**Setting the strain along [0001] under uniaxial stress to reach a target mean nearest-neighbour distance in AlN (wurtzite)**

We sought the strain along [0001] under uniaxial stress at which the mean nearest-neighbour distance of AlN (wurtzite) reaches 1.8884 Å, within 0.0005 Å. The mean nearest-neighbour distance was calculated with MEAM in LAMMPS 22 Jul 2025. Only -2, -1, 0, +1 and +2 % are available as settings for the runs.

Starting at 0 %, we obtain 1.8930 Å.

It is known that stretching a crystal usually moves its atoms apart. The result so far was too high, so the next setting was -1 %. This gave 1.8887 Å. The search stops here, since the result matches 1.8884 Å within the tolerance.